The question is at which strain along [1-100] under uniaxial stress the mean nearest-neighbour distance of BN (P6_3/mmc) reaches 1.4275 Å, within 0.0020 Å. We answer it with LDA calculations in Quantum ESPRESSO. We can only run the calculation at a fixed set of settings, namely -3.6, -2.4, -1.2 and 0 %.

So first we try 0 %. That gives 1.4382 Å. The value so far is too high. We know that stretching a crystal usually moves its atoms apart, so the next setting should lie on the side that corrects this. That points to -1.2 %, which gives 1.4261 Å.

So the answer is -1.2 %, where the result is 1.4261 Å. It took two runs to get there. If we interpolate between the runs, exactly 1.4275 Å would come at about -1.06 %.